Screening crystals that contain titanium for a given shear modulus

The aim was to find, among 11 crystals that contain titanium, a crystal whose shear modulus is 82.55 GPa to within 4.00 GPa. Each candidate was calculated separately using MACE-MPA-0 in MACE 0.3.16.

Earlier calculations provide the volume per atom for every candidate, as shown in the following table.

| candidate | structure | volume per atom (Å³) |
|---|---|---|
| TiNi2SnO6 | R3 | 10.98 |
| Ti7CoCu8 | Pmm2 | 14.06 |
| BaTiAl2O6 | P4/mmm | 10.65 |
| Ti2SiGe | Pmn2_1 | 15.37 |
| Ti4GaSn | P-3m1 | 17.27 |
| HfTiNbN3 | Cmmm | 10.83 |
| ZrTiSe3S | Amm2 | 24.11 |
| Sr2TiIrO6 | P4/mmm | 12.52 |
| Ti3Ni3Si2Ge | P-62m | 13.52 |
| Ti3AlCu4 | Im-3m | 14.25 |
| TiAl3Ru4 | Im-3m | 13.93 |

The choice of the next candidate is guided by earlier results for crystals that contain titanium, in which a larger volume per atom mostly coincided with a lower shear modulus.

The first candidate is Ti2SiGe, with a calculated shear modulus of 77.05 GPa. Too low, so Ti3AlCu4 was next, as its volume per atom of 14.25 Å³ is smaller. The result was 24.35 GPa. Contrary to the expected trend, Ti3AlCu4 took the result further from the target. The volume per atom alone does not decide the outcome. Since the result is below the target, I chose a crystal with a smaller volume per atom, namely BaTiAl2O6 (10.65 Å³), which gave 81.09 GPa. The result agrees with 82.55 GPa, which identifies this crystal as the one sought.